Question: at which share of Ni replaced by Pd does the volume per atom of CoNi3Si2Ge2 (Pm) reach 14.339 Å³, within 0.100 Å³? Answered by calculations with PBE in VASP 6.6.1. Only the following settings are open for runs: 0, 33.3, 66.7 and 100 %.

First run at 100 %: 14.965 Å³. The starting setting was the end of the available range, and its value was too high. The search can move in one direction only. Next: 33.3 %, giving 13.576 Å³.

From a linear estimate through the last two points, the target lies at about 70 %. The nearest setting available is 66.7 %, which gives 14.336 Å³. That meets the target: at 66.7 %, 14.336 Å³, after three runs.